The question is at which share of As replaced by Sb the bulk modulus of InAs (zinc blende) reaches 41.5 GPa, within 0.6 GPa. We answer it with PBE calculations in CP2K 2026.2. Only 0, 25, 50, 75 and 100 % are possible settings for a run here.

The first run, at 25 %, gives 44.9 GPa. That is too high. One run does not tell us which way to go, so we try 50 % next and get 41.8 GPa. That is within the tolerance, so the search stops here.